Searching among crystals of three elements for a crystal with a given mean nearest-neighbour distance

Problem: which of 9 crystals of three elements has a mean nearest-neighbour distance of 1.949 Å, within 0.030 Å? I calculate the mean nearest-neighbour distance with SevenNet-l3i5 in SevenNet, one candidate at a time.

The table lists the mean atomic mass, which I already have for all candidates.

\begin{tabular}{lrr}
\hline
candidate & structure & mean atomic mass (u) \\
\hline
ScSbO4 & I-4 & 38.5 \\
CeZr3O8 & Pm-3m & 45.1 \\
AlInO3 & I4/mcm & 38.0 \\
CaOsO3 & I4/mcm & 55.7 \\
Hg3TeSe2 & Imm2 & 147.9 \\
TiWN2 & P3m1 & 64.9 \\
CdZnS2 & R3m & 60.5 \\
LaAlSe3 & cubic perovskite & 80.6 \\
CrPbO4 & Cmmm & 53.9 \\
\hline
\end{tabular}

I choose using a trend from earlier results for crystals of three elements: where the mean atomic mass is higher, the mean nearest-neighbour distance is mostly larger as well.

My first choice is CrPbO4, which gives 1.983 Å.

The result is above the target. Next I try CeZr3O8, whose mean atomic mass is lower (45.1 u), and obtain 2.252 Å.

The result for CeZr3O8 moved away from the target, against the rule of thumb. So the mean atomic mass is not all that counts, and I continue the search. To bring the value down I need a lower mean atomic mass, so I calculate AlInO3 (38.0 u) and find 1.953 Å.

This crystal is the answer, and I need no further candidates.